# Searching films with (110) faces that contain nitrogen for a given minimum direct gap

The question is which of these 9 films with (110) faces that contain nitrogen has a minimum direct gap of 1.156 eV, within 0.100 eV. The minimum direct gap is calculated with PBE in VASP, one candidate at a time. The table lists the mean nearest-neighbour distance for each candidate, as obtained in earlier calculations.

| candidate | crystal structure | film | mean nearest-neighbour distance (Å) |
|---|---|---|---|
| GaInN2(110) | I-42d | 6.8 Å | 1.9660 |
| YSc2AlN4(110) | – | 10 Å, Al at the surface | 2.1326 |
| LiSi2N3(110) | – | 9 Å, Li at the surface | 1.7480 |
| Sc2InN3(110) | I4/mmm | 6.9 Å | 2.2209 |
| Ca3BN3(110) | P4/mmm | 5.1 Å | 1.8806 |
| Al2Ga2PN3(110) | Fmm2 | 9.5 Å | 1.9349 |
| MgHfN2(110) | I-42d | 6.9 Å | 2.0168 |
| InN(110) | zinc blende | 5.4 Å | 2.1121 |
| BN(110) | zinc blende | 5.1 Å | 1.4867 |

Earlier results for films with (110) faces that contain nitrogen show that those with a larger mean nearest-neighbour distance mostly have a smaller minimum direct gap. That guides the choice of the next candidate.

The first candidate is InN(110), with a minimum direct gap of 0.766 eV.

Too low. The next candidate is MgHfN2(110), whose mean nearest-neighbour distance is smaller at 2.0168 Å, and it gives 1.136 eV.

That result is within the tolerance of the target, so this is the crystal the search was after.